Pressure as a control on the band gap of BaTiO3 (cubic perovskite)

For BaTiO3 (cubic perovskite), the question is which pressure yields a band gap of 2.955 eV within 0.006 eV. Calculations with G0W0@PBE, carried out in ABINIT 10.8.3, provide the answer. Before these calculations, the crystal structures had been relaxed with PBE. Calculations are available only at the following settings: 0, 2, 4 and 6 GPa.

We begin at 0 GPa, where the calculation yields 2.916 eV. Starting from an end setting, the search obtained a value below the target, so only settings on the opposite side remain under consideration. Of these, 2 GPa is taken next and gives 2.957 eV. The value falls within the tolerance, and the search stops here, having used two runs. Interpolated between the runs, the setting for exactly 2.955 eV is about 1.90 GPa.